Finding the strain along [100] under uniaxial stress that gives TaNbCoRu5 (Immm) a target transverse strain

This search asks at which strain along [100] under uniaxial stress the transverse strain of TaNbCoRu5 (Immm) reaches 0.44 %, within 0.09 %. PBE calculations in the unnamed code answer it. A run is possible at -3, -1.5, +1.5 and +3 %, and at no setting in between or beyond.

Starting at +3 %, the calculation gives -0.85 %. The current value is too low, and a crystal that is stretched in one direction usually shrinks across it. The search therefore continues with +1.5 %, where it finds -0.43 %.

Drawing a straight line through the last two results, we expect the target at about -1.6 %. The run at -1.5 %, the nearest option, yields 0.45 %. With this result inside the tolerance, the search is complete.